### Mean nearest-neighbour distance of MgPbSe2 (I4/mcm) as a function of pressure

This search varies the pressure for MgPbSe2 (I4/mcm). The target is a mean nearest-neighbour distance of 2.75 Å, give or take 0.01 Å. The calculations use PBE in GPAW 26.7.0. The runs are limited to 0, 1, 2 and 4 GPa.

The search begins with a run at 2 GPa, which gives 2.77 Å.

The value so far is too high. We know that pressure usually brings the atoms closer together. This points to 4 GPa as the next setting. It gives 2.75 Å. The tolerance is met, so the search ends. It took two runs in total.